Candidates from a set of 12 crystals that contain aluminium are calculated one at a time with MACE-MPA-0+D3(BJ) in MACE 0.3.16, until one shows a formation energy of -3.102 eV/atom within 0.100 eV/atom. The table below lists the mean nearest-neighbour distance of each candidate from earlier calculations.

```
candidate   structure  mean nearest-neighbour distance (Å)
Al2GaAsP2        Imm2                               2.3702
ScAl2CNO         R-3m                               1.9579
Y2Sc3AlN6          Cm                               2.1906
AlGaIn2Se6      P-6m2                               2.5639
ScAlN2           R-3m                               2.1082
YAlS3             R32                               2.4723
ScAl2GaN4        P4mm                               2.0244
AlHO2            Pnnm                               1.3858
Al5InP6          P3m1                               2.3738
LuYAl2O6        P-3m1                               1.9295
AlBN2           P-4m2                               1.6873
La3YAl4O12      Im-3m                               2.0378
```

Among crystals that contain aluminium, a larger mean nearest-neighbour distance mostly goes with a higher formation energy in earlier results. We use this trend to choose the next candidate.

The search begins with AlGaIn2Se6, which yields -0.518 eV/atom. This is too high, so we turn to a crystal with a smaller mean nearest-neighbour distance: LuYAl2O6, with 1.9295 Å, gives -3.510 eV/atom. The straight line through the last two results meets the target at a mean nearest-neighbour distance of about 2.0160 Å, so ScAl2GaN4, with 2.0244 Å, comes next. It gives -1.173 eV/atom. A linear estimate from the last two points suggests a mean nearest-neighbour distance near 1.9461 Å. The closest remaining candidate is ScAl2CNO, at 1.9579 Å, giving -1.762 eV/atom. Search terminated without result. From the results so far and the search rule, the sought crystal should have a mean nearest-neighbour distance between 1.9295 Å and 1.9579 Å. None of the untried candidates falls in this interval. Closest value obtained: -3.510 eV/atom, for LuYAl2O6.